Searching films with (101) faces for a given ionisation energy

One at a time, 8 films with (101) faces are calculated with PBE in CP2K until one has an ionisation energy of 5.23 eV, within 0.10 eV. Earlier calculations give the mean nearest-neighbour distance of each candidate, as listed below.

```
candidate,crystal structure,film,mean nearest-neighbour distance (Å)
SrNi2As2(101),I4/mmm,3.9 Å,2.4355
Hf3S2O4(101),–,"9 Å, S at the surface",2.2533
Bi2SeO2(101),I4/mmm,3.7 Å,2.3305
Hf3Se2O4(101),–,"9 Å, Se at the surface",2.2875
HfO2(101),–,"9 Å, O at the surface",2.0488
Ba3Zn6As4P2(101),–,"12 Å, P at the surface",2.6436
BaZn2As2(101),–,"12 Å, As at the surface",2.6942
BaRu2As2(101),I4/mmm,4.0 Å,2.6423
```

For films with (101) faces, earlier results link a larger mean nearest-neighbour distance with a lower ionisation energy in most cases. That trend steers the choice of candidate.

The first candidate is Ba3Zn6As4P2(101), with an ionisation energy of 4.27 eV. That is too low, so next comes a crystal with a smaller mean nearest-neighbour distance: SrNi2As2(101), at 2.4355 Å. It gives 4.68 eV. The result falls short. Choosing a smaller mean nearest-neighbour distance leads to Bi2SeO2(101) (2.3305 Å), which gives 5.27 eV. That result meets the target of 5.23 eV, and the search stops after three runs.